We need the biaxial strain in the (100) plane that brings the band gap of CsTlP2S6 (Imm2) to 3.54 eV, within 0.01 eV. Runs are made with PBE0@PBE in GPAW 26.7.0. The input structures had already been relaxed using PBEsol. We can run at -2.4, -1.2, 0, +1.2 and +2.4 % and at no other setting.

At 0 %, the first calculation gives 3.52 eV. Too low. The direction is not yet known. A probe at -2.4 % gives 3.47 eV. A straight line through the last two runs reaches the target at about +1.0 %. The nearest available setting is +1.2 %. It gives 3.54 eV. The result is close enough to 3.54 eV. The search ends here, after three runs.